### Screening crystals of space group P4/mmm by formation energy

Which of 13 crystals of space group P4/mmm has a formation energy of −0.7113 eV/atom, within 0.1000 eV/atom? The formation energy is calculated for one candidate at a time with PBEsol in GPAW. The candidates and their mean nearest-neighbour distances from earlier calculations are listed in the table.

| candidate | mean nearest-neighbour distance (Å) |
|---|---|
| CaZrAl2O6 | 1.971 |
| TiVC2 | 2.101 |
| ReWS6 | 2.304 |
| Ca2ScTaO6 | 2.101 |
| CaZr2SnO6 | 2.213 |
| Al5Ni4Pt | 2.502 |
| KLaSn2O6 | 2.180 |
| Sr2NbSnO6 | 2.184 |
| Fe5CoNiPt | 2.486 |
| RbZr2PCl6 | 2.675 |
| BaTaNO2 | 2.215 |
| TiCu9Pt2 | 2.592 |
| NbCo2Ir | 2.611 |

For crystals of space group P4/mmm, earlier results link mean nearest-neighbour distance and formation energy. A larger mean nearest-neighbour distance usually comes with a higher formation energy. The next candidate is chosen on this basis.

1. First comes CaZr2SnO6, with a formation energy of −2.8018 eV/atom.
2. The value is too low. So the next pick is TiCu9Pt2, whose mean nearest-neighbour distance is larger, at 2.592 Å. It gives −0.0806 eV/atom.
3. A straight line through the last two results reaches the target at a mean nearest-neighbour distance near 2.504 Å. The closest candidate still left is Al5Ni4Pt (2.502 Å), which gives −0.7172 eV/atom.

This crystal matches the target. The search ends after three runs.